Search over biaxial strain in the (001) plane for a prescribed density of WMoSi2Ge2 (Amm2)

Objective: find the biaxial strain in the (001) plane at which the density of WMoSi2Ge2 (Amm2) reaches 9.029 g/cm³ within 0.020 g/cm³. Each run is a PBE calculation in the unnamed plane-wave code. Runs are available only at the following settings: 0, +1, +2 and +3 %.

First run: setting 0 %, result 9.184 g/cm³. The current result is too high. It is known that stretching a crystal usually lowers its density. Accordingly, +1 % is chosen next. Result: 9.041 g/cm³. The tolerance is met. No further runs are made.